**Finding the biaxial strain in the (001) plane at which Co2NiSi6 (I4/mmm) reaches a target in-plane stress**

The question here is at which biaxial strain in the (001) plane the in-plane stress of Co2NiSi6 (I4/mmm) reaches 6.00 GPa, within 0.60 GPa. Calculations with r2SCAN in the unnamed plane-wave code are used to answer it. Only the settings -2.4, -1.2, +1.2 and +2.4 % were available for the runs.

A first run is made at -2.4 % and gives -6.08 GPa. It is known that more stretching needs more tensile stress. With the present value too low, the next run therefore uses +1.2 %, which yields 2.83 GPa. The last two runs, joined by a straight line, place the target at about +2.5 %. At +2.4 %, the nearest setting to that, the result is 5.60 GPa. Here the tolerance is met, and the search stops after three runs in total.

The table below lists all runs described above, in the order in which they were carried out.

```
strain (%)  in-plane stress (GPa)
-2.4                        -6.08
1.2                          2.83
2.4                          5.60
```